A crystal with a chosen effective hole mass, picked from crystals that contain indium

Target: an effective hole mass of 0.282 mₑ, within 0.010 mₑ. Candidates: 16 crystals that contain indium. Each is calculated in turn with PBE+D3 in CP2K.

The table below gives the band gap of every candidate. These values come from earlier calculations.

```
candidate       structure  band gap (eV)
AlGaInAs3              Cm          0.403
Zn4In2CuAgSe8        Amm2          0.321
Al3InP4             P-43m          1.810
AlGa2InP4           P-4m2          1.354
Al5InAs2P4             Cm          1.092
GaInS2             P6_3mc          0.814
In2SeS              P-6m2          0.367
Al2InAsP2              Cm          1.343
AlGa4InAs6           C222          0.311
GaInS2                R3m          0.829
Al5In3Sb4As2P2         Cm          0.408
ZnIn2S4               I-4          1.518
GaInS2              P-3m1          0.907
Ga2InBiO6             R-3          1.720
Al3InSb2AsP            Cm          0.757
Al3InSb2As2          Pmm2          0.392
```

Among crystals that contain indium, those with a larger band gap mostly have a larger effective hole mass. The search uses this. Run 1 is Zn4In2CuAgSe8. Its effective hole mass comes out as 0.131 mₑ. The result is below the target. Al5In3Sb4As2P2 has a larger band gap (0.408 eV) and is tried next. It gives 0.167 mₑ. That is too low. So the next candidate has a larger band gap: GaInS2 (P6_3mc), with 0.814 eV. It gives 0.288 mₑ. This is the one that was looked for, with the target of 0.282 mₑ met.